## Picking one of the crystals that contain magnesium by its band gap

The goal is a band gap of 2.10 eV, within 0.20 eV. The candidates are 9 crystals that contain magnesium. We compute them one by one using SCAN0 in VASP. Before these calculations, the crystal structures had been relaxed. The method for that was r2SCAN. We do know the mean atomic mass of every candidate. The table lists it:

```
candidate,structure,mean atomic mass (u)
La2MgSiO6,R-3,42.62
MgZn3O4,Pmmm,35.56
LiMgAs,half-Heusler,35.39
MgHgS2,I-42d,72.25
MgHgTe2,I-42d,120.02
MgCd3O4,Pmmm,53.19
MgTiO3,R3c,24.03
MgHgSe2,I-42d,95.71
LiMgP,half-Heusler,20.74
```

Here is a rule of thumb for crystals that contain magnesium. When the mean atomic mass is higher, the band gap is mostly smaller. Earlier results support this, and we use it to choose.

The search begins with La2MgSiO6. Its band gap is 6.55 eV. Above target. We go to MgHgTe2, with its higher mean atomic mass of 120.02 u, and get 2.23 eV. This meets 2.10 eV within the tolerance. So the search has found its crystal.